# Finding the right Young's modulus among crystals of space group Imm2 that contain phosphorus

Which of 12 crystals of space group Imm2 that contain phosphorus has a Young's modulus of 98.61 GPa, to within 7.00 GPa? To find out, the Young's modulus is calculated for one candidate at a time with PET-OMAD-S in UPET. The table that follows sets out the formation energy for each candidate, taken from earlier calculations.

| candidate | formation energy (eV/atom) |
|---|---|
| Al3SbAsP | -0.3347 |
| Ta2AsP | -0.8093 |
| Al2In3Sb3P2 | -0.1507 |
| Ga2BAs2P | -0.1510 |
| Al3As2P | -0.4749 |
| GaIn4Sb3P2 | -0.1206 |
| In5P3N2 | -0.0283 |
| In2BAsP2 | -0.0707 |
| Al3AsPN | -0.5736 |
| In3SbAsP | -0.1324 |
| Ga5Bi3P2 | -0.0576 |
| TaNbAsP | -0.8693 |

The choice is guided by what earlier results show for crystals of space group Imm2 that contain phosphorus: those with a higher formation energy mostly have a lower Young's modulus.

First up is Al3AsPN: its Young's modulus comes out at 123.48 GPa. Too high, so we turn to a higher formation energy, choosing Al3As2P (-0.4749 eV/atom), which gives 95.79 GPa. With that result, the search has found its crystal, after two runs.